## Pressure of ZrS2 (CdI2 type) as a function of biaxial strain in the plane normal to [001]

For ZrS2 (CdI2 type), I searched for the biaxial strain in the plane normal to [001] that gives a pressure of −4.10 GPa, within 0.20 GPa. The runs used PBE+D3(BJ) in the unnamed code. The settings available to me are +0.15, +0.49, +1.94, +4.46 and +4.99 %, and nothing in between.

Starting at +1.94 %, I got −1.93 GPa. The current value is too high. The relevant fact here is that stretching a crystal lowers the pressure in it. Following it, the next setting is +4.99 %. That run gives −4.44 GPa. From the last two runs, a linear estimate gives about +4.58 %. The closest available choice is +4.46 %. The result there is −4.04 GPa. That result meets the target within the tolerance. No further runs are needed.

The table below lists every run in the order it was done.

| strain (%) | pressure (GPa) |
|---|---|
| 1.94 | −1.93 |
| 4.99 | −4.44 |
| 4.46 | −4.04 |